The aim is to find the pressure at which the lattice parameter c of GaIn3Te4 (I422) reaches 7.169 Å, within 0.006 Å. Calculations with r2SCAN in VASP are used to answer this. At settings other than 0, 0.5, 1 and 1.5 GPa, no runs could be done.

At 0 GPa, the first calculation gives 7.186 Å. Up to this point the value was too high. It is known that pressure usually shortens the lattice parameters, so the search moved to 1 GPa and obtained 7.129 Å.

A straight line through the last two runs reaches the target at about 0.30 GPa. The nearest available setting is 0.5 GPa, which gives 7.156 Å. The target of 7.169 Å lies between the results for 0 GPa and 0.5 GPa, which are neighbours among the available settings. Neither result is within the tolerance, so the search found no matching setting. The nearest is 0.5 GPa at 7.156 Å, and linear interpolation puts the target at about 0.28 GPa.

The following table gives every run from this section in the order of calculation.

```
pressure (GPa)  c (Å)
0               7.186
1               7.129
0.5             7.156
```